Among 8 crystals that contain indium, we seek a crystal whose band gap equals 0.942 eV to within 0.040 eV. Candidates are calculated one after the other with PBE, using FLEUR. Structural relaxation preceded the calculations and was carried out with PBEsol. The table below gives the known mean atomic mass of every candidate.

| candidate | mean atomic mass (u) |
|---|---|
| MnInNiPt (F-43m) | 105.88 |
| Al2InAs3 (P3m1) | 65.59 |
| Ba3In2O6 (I4/mmm) | 67.06 |
| InAlN2 (P-6m2) | 42.45 |
| Al2In4Sb3P3 (P3m1) | 80.95 |
| Sc5In2N7 (Immm) | 39.46 |
| YInN2 (Cm) | 57.94 |
| InAs (zinc blende) | 94.87 |

Earlier results for crystals that contain indium show that those with a higher mean atomic mass mostly have a smaller band gap. This guides the choice of the next candidate. The first candidate is InAlN2, whose band gap comes out as 0.760 eV. Too low a result calls for a lower mean atomic mass. The candidate Sc5In2N7, at 39.46 u, gives 0.935 eV. The crystal thus meets the target of 0.942 eV, and no further candidate is examined.